We look for the strain along [001] under uniaxial stress at which the band gap of TiO2 (Pbcn) reaches 2.605 eV, within 0.008 eV, and answer this with PW91 calculations in FLEUR MaX-R8.1. We relax the crystal structures with PBE before these calculations. We restrict the search to -0.8, 0, +0.8 and +1.6 %, since the setup allows runs at these settings only.

The first result is 2.541 eV, at +0.8 %. Too low so far. To learn which way to go, we add a run at -0.8 %, which gives 2.620 eV. The target lies between the results at -0.8 % and +0.8 %, so we run 0 % next, which lies between them. It gives 2.582 eV. Neither -0.8 % nor 0 % reaches the tolerance, although 2.605 eV lies between their results. The search therefore stops with -0.8 % as the nearest setting, giving 2.620 eV, and estimates by a straight line that the target falls at about -0.48 %.